### Finding the pressure that gives Al6Cu2Ir (P2/m) the lattice parameter c we want

Our goal here is a lattice parameter c of 6.83 Å for Al6Cu2Ir (P2/m), within 0.01 Å. We vary the pressure and calculate each setting with r2SCAN in VASP 6.6.1. The settings we can actually compute are 0, 4, 8, 12 and 16 GPa, and that is the full list.

Our first try is at 12 GPa, and it comes out at 6.73 Å. Right now we are too low. Here the physics helps: pressure usually shortens the lattice parameters. That points us to 4 GPa, which gives 6.83 Å. That falls inside the tolerance around the target, and we are done after two runs.